Which of the 10 crystals of four elements reaches a band gap of 1.4 eV, within 0.1 eV? We answer this by calculating candidates one at a time with r2SCAN in VASP. We did not relax the structures with the same method. They had been relaxed with PBEsol before these calculations.

To guide the choice, the table gives the mean atomic mass of every candidate, which we already have.

| candidate | mean atomic mass (u) |
|---|---|
| TaWMoC3 (R3) | 82.80 |
| SrReBiSb (I4/mmm) | 151.14 |
| MgCr4CoO8 (F-43m) | 29.94 |
| Al3CoPtRu (P4mm) | 72.67 |
| Ba2ScNbO6 (Pmm2) | 50.85 |
| HfZn2SiO6 (R3) | 43.33 |
| InBPN (R3m) | 42.65 |
| Cd6TeSeS4 (P3m1) | 84.11 |
| Fe2Ni2Pd5Si (P4/mmm) | 78.93 |
| YCdBrO2 (P2_1/m) | 62.64 |

For crystals of four elements, previous results suggest that the mean atomic mass and the band gap tend to move in opposite directions: a higher mean atomic mass mostly means a smaller band gap. The search makes use of this.

The first candidate is SrReBiSb, and its band gap comes out as 0.0 eV. This falls short of the target. A candidate with a lower mean atomic mass is needed, and Cd6TeSeS4, with a mean atomic mass of 84.11 u, gives 0.2 eV. Since the value is too low, we picked Ba2ScNbO6, which has a lower mean atomic mass of 50.85 u. The result is 1.4 eV. This crystal meets the target within the tolerance, so no further candidates were needed after three runs.